Target: lattice parameter c of 12.51 Å for CaZrAl2O6 (R32), within 0.01 Å. Setting to vary: pressure. Calculations with MACE-MPA-0+D3(BJ) in MACE 0.3.16. We can compute at 0, 1.5, 3 and 4.5 GPa and at no other settings.

Initial setting 0 GPa. Got 12.55 Å. 3 GPa is next, because pressure usually shortens the lattice parameters and the value so far is too high. It gives 12.47 Å. A line through the last two points hits the target near 1.5 GPa. Closest option is 1.5 GPa. Got 12.51 Å. This meets the target of 12.51 Å. Done after three runs.

Table of runs, in order:

| pressure (GPa) | c (Å) |
|---|---|
| 0 | 12.55 |
| 3 | 12.47 |
| 1.5 | 12.51 |